Among 9 crystals that contain gallium, one is to be found whose Fermi velocity equals 3.62 ×10⁵ m/s within a tolerance of 0.20 ×10⁵ m/s. The candidates are calculated one after another, with PBE in GPAW.

The following values of the volume per atom are available from earlier calculations.

| candidate | volume per atom (Å³) |
|---|---|
| Hf2AlGa (Cmmm) | 18.742 |
| MnGaNiSn (F-43m) | 16.200 |
| GaIr2Sn (P-6m2) | 18.299 |
| Zn2GaPt (F-43m) | 15.062 |
| Ga2Fe (P4/mmm) | 14.986 |
| Mg2GaPt (F-43m) | 16.596 |
| MnGaNiAg (P4mm) | 14.121 |
| GaPd3 (Cu3Au type) | 15.075 |
| GaFe3 (Fm-3m) | 12.072 |

Earlier results for crystals that contain gallium show a tendency for a larger volume per atom to go with a higher Fermi velocity, and this tendency guides the search.

A first calculation is made for GaFe3, giving 2.56 ×10⁵ m/s. The value lies below the target. A candidate with a larger volume per atom is therefore needed, and MnGaNiAg, with 14.121 Å³, is calculated, giving 3.71 ×10⁵ m/s. The search is concluded here, as this crystal gives the required value.